Which of 14 crystals of space group C2 that contain oxygen has a band gap of 5.74 eV, within 0.08 eV? The band gap is calculated with PBEsol in GPAW 26.7.0, one candidate at a time. Structural relaxation preceded the calculations and was done with PBE. The search is guided by the mean atomic mass, which is known for all candidates:

| candidate | mean atomic mass (u) |
|---|---|
| LuScSi2O7 | 35.28 |
| SiO2 | 20.03 |
| HfSi2O6 | 36.74 |
| LaB3O6 | 26.73 |
| NaYC2O6 | 23.19 |
| Si3GeO8 | 23.74 |
| Hf2GeO6 | 58.40 |
| LiScAs2O7 | 28.52 |
| AuB3O6 | 32.54 |
| ZrSi2O6 | 27.04 |
| Bi2AsPO8 | 54.32 |
| NaLiTaNbO6 | 39.98 |
| TiSi2O6 | 22.23 |
| HfSiSn2O8 | 47.67 |

For crystals of space group C2 that contain oxygen, earlier results suggest that a higher mean atomic mass usually comes with a smaller band gap, so the choice follows that trend.

We start with Hf2GeO6, which gives 4.32 eV. This is too low, so a crystal with a lower mean atomic mass is taken next: HfSiSn2O8, with 47.67 u. It gives 3.08 eV. The result for HfSiSn2O8 moved away from the target, contrary to the rule of thumb. The mean atomic mass is therefore not all that determines the result. The search continues. Since the value falls short of the target, we turn to a crystal with a lower mean atomic mass, Si3GeO8 (23.74 u). Its result is 4.64 eV. The last value is too low. Choosing a lower mean atomic mass leads to SiO2, with a mean atomic mass of 20.03 u, which gives 5.69 eV. Its result lies within the tolerance, so this is the crystal that was looked for.